# Finding the thickness of a film with (110) faces that gives TiC (rock salt) a specified work function

This problem asks for the thickness of a film with (110) faces that brings the work function of TiC (rock salt) to 3.98 eV, within 0.01 eV. Each run is an LDA calculation in GPAW. The crystal structures had been relaxed with PBE before these calculations. Only the settings 6.1, 9.2, 12.3 and 15.3 Å are available for the runs.

The initial calculation at 15.3 Å yields 4.27 eV.

The first run, at the extreme setting, gave a value that was too high, which leaves only one direction open. The run at 12.3 Å comes next and yields 4.25 eV.

Since the last step went the right way but fell short, the next run is at 6.1 Å. It yields 3.98 eV.

This result is acceptable within the tolerance, which ends the search.